## V3Pt (Pm-3n): finding the share of V replaced by Hf that gives the wanted distance to the site's neighbours

I looked for the share of V replaced by Hf that gives V3Pt (Pm-3n) a distance to the site's neighbours of 2.776 Å, allowing 0.004 Å either way. The calculations use r2SCAN in the unnamed code. The available runs cover 0, 4.17, 8.33 and 16.67 % and nothing in between.

My first calculation is at 16.67 %. It gives 2.857 Å.

My first run used a setting at one end of the available range, and the value came out too high. That left only the settings on one side. I ran 8.33 % next, and it gave 2.856 Å.

I go further in the same direction, to 4.17 %, and obtain 2.852 Å.

The last step went the right way but not far enough, so I go further, to 0 %. It gives 2.779 Å.

This result meets the target within the tolerance, and four runs were enough.